## Finding the biaxial strain in the (010) plane at which Ni2SiGe (Pmn2_1) attains a chosen volume per atom

Using PET-OMat-S in UPET 0.3.1, I searched for the biaxial strain in the (010) plane at which the calculated volume per atom of Ni2SiGe (Pmn2_1) equals 13.022 Å³ to within 0.020 Å³. Calculations can be carried out only at the following settings: -2, -1, 0, +1 and +2 %.

I started the search at 0 %, which gave 12.866 Å³.

The value obtained so far was too low. Since stretching a crystal usually gives it more volume, I chose +2 % as the next setting, which gave 13.089 Å³.

A straight line through the last two runs reaches the target at about +1.4 %. The nearest available setting is +1 %, which gave 12.982 Å³.

No available setting reached the target. The neighbouring settings +1 % and +2 % gave results on either side of 13.022 Å³, but neither fell within the tolerance. The closer of the two was +1 %, with 12.982 Å³, and a linear interpolation between them places the target at about +1.4 %.